Which biaxial strain in the (11-20) plane gives Al2AsP (R3m) a maximum zone-centre phonon frequency without LO shift of 409.09 cm⁻¹, to within 0.80 cm⁻¹? We find out by calculating with PBEsol in VASP. We can only run calculations at 0, +0.75, +1.5 and +2.25 %, so those are the settings we have to work with.

We start at +1.5 % and get 404.05 cm⁻¹.

That is too low, and one run doesn't tell us which way to go, so we try 0 % next, which gives 416.34 cm⁻¹.

Fitting a straight line to the last two results, we land at roughly +0.88 %. The closest setting is +0.75 %, and there we get 409.27 cm⁻¹.

We now hit 409.09 cm⁻¹ within the tolerance, which finishes the search after three runs.

Below, the runs appear in the order we made them, each one as described above.

```
strain (%)	max. phonon at Γ, no LO shift (cm⁻¹)
1.5	404.05
0	416.34
0.75	409.27
```